## GaPO4 (P3_121): finding the pressure that gives the wanted static permittivity

At what pressure does the static permittivity of GaPO4 (P3_121) reach 6.43, within 0.10? We answer this with LDA calculations in VASP. Pick from 0, 4, 8 and 16 GPa. Those are the only settings we can run.

We start at 0 GPa. The result is 5.94. Since the first setting was at the end of the list and gave a value that is too low, the remaining settings all lie on one side. We take 4 GPa. The result is 6.48. This is close enough to the target of 6.43, and we stop after two runs. An interpolation between the runs puts exactly 6.43 at roughly 3.63 GPa.